## Finding the biaxial strain in the (0001) plane that gives Ga4C3 (R-3m) a chosen volume per atom

Using HSE06 in the unnamed plane-wave code, I searched for the biaxial strain in the (0001) plane at which Ga4C3 (R-3m) has a volume per atom of 12.642 Å³, with a tolerance of 0.030 Å³. Only a fixed set of settings was available for the calculations, namely -1.6, -0.8, 0, +0.8 and +1.6 %, so the answer has to be one of these.

At +0.8 %, the first calculation gives 12.479 Å³.

It is known that stretching a crystal usually gives it more volume. As the result up to this point was too low, this pointed towards +1.6 %, which gave 12.633 Å³. This is within the tolerance, so the search ended here.